Among 12 crystals of space group P2/c, the one sought has a density of 5.505 g/cm³, allowing 0.100 g/cm³. Its density is obtained candidate by candidate with PET-MAD-S 1.6 in UPET. The mean atomic mass of each candidate is already known:

\begin{tabular}{lr}
\hline
candidate & mean atomic mass (u) \\
\hline
TiSiGe & 50 \\
AlAgTe2O8 & 43 \\
YNbO4 & 41 \\
CaCuAuSn2 & 108 \\
LaSiGe & 80 \\
Ti2SiGe3 & 57 \\
TaAlO4 & 45 \\
LaTaO4 & 64 \\
LuTaO4 & 70 \\
ZrHfO4 & 56 \\
ZrSiO4 & 31 \\
TaInO4 & 60 \\
\hline
\end{tabular}

For crystals of space group P2/c, earlier results show that the density is mostly higher where the mean atomic mass is higher. This rule guides which candidate comes next.

LaTaO4 comes first. Its density is 7.739 g/cm³. Since the result exceeds the target, ZrSiO4 follows, its mean atomic mass being lower at 31 u. The result is 4.539 g/cm³. Linear estimate: a mean atomic mass near 41 u. The closest remaining candidate is YNbO4, at 41 u, with a result of 5.563 g/cm³. This crystal matches the target of 5.505 g/cm³ and is the one that was looked for. The search ends after three runs.